We now ask which of 14 crystals that contain oxygen has a band gap of 3.47 eV, within 0.10 eV. The band gap is calculated with HSE06 in VASP 6.6.1, one candidate at a time.

Earlier calculations provide the formation energy of every candidate, which we collect here.

| candidate | structure | formation energy (eV/atom) |
|---|---|---|
| YMgNO | P4/mmm | -2.213 |
| Ba2TaAsO6 | Fm-3m | -2.539 |
| YAl2Cu3O6 | C2/m | -2.263 |
| Sr2LiAuO4 | P4/mmm | -1.917 |
| YBiO3 | P-3m1 | -2.366 |
| Cs2Ge2O3 | R-3m | -1.400 |
| Ba4SrO5 | I4/m | -2.635 |
| TaBiO4 | I4_1/amd | -2.129 |
| ScAlO3 | R-3c | -3.372 |
| Zn2SnO4 | Cmmm | -1.576 |
| BaSrSnO4 | Cmc2_1 | -2.451 |
| Mg2TiGeO6 | C2/m | -2.561 |
| SiSn3O8 | P-4m2 | -1.690 |
| LiInSi2O6 | C2/c | -2.565 |

Earlier results for crystals that contain oxygen show that those with a higher formation energy mostly have a smaller band gap. We use this to guide the choice of candidates.

For Sr2LiAuO4, the first crystal we calculate, the band gap is 3.04 eV. That lies below the target, so we look for a lower formation energy. The choice is YMgNO, whose formation energy is -2.213 eV/atom, and the result is 2.20 eV. The calculation for YMgNO moved away from the target. This shows that the formation energy is not the only thing that counts, and we continue. Since the value is too low, the next candidate should have a lower formation energy. We take Ba4SrO5, with -2.635 eV/atom, which gives 3.50 eV. At 3.50 eV, Ba4SrO5 is close enough to 3.47 eV, and the search is complete after three runs.